### A survey of crystals that contain oxygen in pursuit of a target maximum atomic spin moment

Which of 9 crystals that contain oxygen has a maximum atomic spin moment of 1.73 μB, within 0.04 μB? The maximum atomic spin moment is calculated with r2SCAN in the unnamed code, one candidate at a time. All structures entered the calculations already relaxed, the relaxation having been done with PBE. The table below lists the candidates together with their density of states at the Fermi level, as obtained in earlier calculations.

```
candidate  structure  DOS at the Fermi level (states/eV per atom)
RbYCr2O6      P4/mmm                                        0.200
TiRuPb2O6       I4/m                                        0.251
CsYCr2O6      P4/mmm                                        0.181
Sr2ZrRuO6       I4/m                                        0.288
CeGd3O4         Amm2                                        0.413
Ni2O3           R-3c                                        0.311
Lu2ScTiO6       I4/m                                        0.443
Ba2TiRuO6      Fm-3m                                        0.223
Cu2GeSnO6         R3                                        0.640
```

In crystals that contain oxygen, as earlier calculations show, a higher density of states at the Fermi level mostly coincides with a smaller maximum atomic spin moment. The search takes this tendency as its guide.

1. For Ba2TiRuO6, the first crystal examined, the result is 1.14 μB.
2. The last result lies below the target, which points to a crystal with a lower density of states at the Fermi level. CsYCr2O6, at 0.181 states/eV per atom, produces 1.77 μB.

This crystal fulfils the requirement, and no further candidates need to be examined.